## How to pick, from films that contain mercury, a crystal with a given minimum direct gap

Here we search among 15 films that contain mercury for a crystal with a minimum direct gap of 1.28 eV, give or take 0.05 eV. Each candidate is calculated separately with PBEsol in VASP. Earlier calculations have already provided the mean nearest-neighbour distance for every candidate, as shown in the table below.

```
candidate,crystal structure,film,mean nearest-neighbour distance (Å)
Mg3HgSe2S2(11-20),P3m1,8.3 Å,2.4561
Cd5HgTe3Se3(010),Cm,13.4 Å,2.6547
HgSe(11-20),wurtzite,4.3 Å,2.5520
Hg3Te2Se(100),I-4m2,6.8 Å,2.7064
Mg2ZnHgSe4(010),Cm,10.5 Å,2.4893
Be3HgSe2S2(11-20),R3m,7.3 Å,2.1572
ZnHgTeSe(11-20),P3m1,10.8 Å,2.5115
MgHg4S5(100),I-4m2,4.1 Å,2.4400
Hg2AsI(11-20),R3m,9.0 Å,2.5933
Hg2TeSe(11-20),R3m,6.7 Å,2.6593
K2HgO2(100),I4/mmm,5.8 Å,2.1632
CdHgSeS(11-20),P3m1,6.4 Å,2.5070
ZnHgS2(11-20),P3m1,5.9 Å,2.3225
HgCdTe2(11-20),R3m,6.9 Å,2.7727
ZnCdHgTe3(010),Imm2,9.0 Å,2.6886
```

Earlier results for films that contain mercury show that those with a larger mean nearest-neighbour distance mostly have a smaller minimum direct gap, and we can use this to guide our choice. We begin with Be3HgSe2S2(11-20), whose minimum direct gap comes out as 1.74 eV. The result is too high. Following our rule, we turn to ZnHgS2(11-20), which has a larger mean nearest-neighbour distance of 2.3225 Å, and obtain 1.83 eV. For ZnHgS2(11-20) the rule of thumb fails, since the value moved away from the target. We keep in mind that the mean nearest-neighbour distance is not all that counts and continue. Since the result is too high, the next candidate should have a larger mean nearest-neighbour distance. HgSe(11-20), at 2.5520 Å, gives 1.41 eV. Estimate by straight line: mean nearest-neighbour distance ≈ 2.6230 Å. Next Hg2AsI(11-20) (2.5933 Å): 1.29 eV. Since this result falls within the tolerance, we have found the crystal that matches 1.28 eV, after four runs.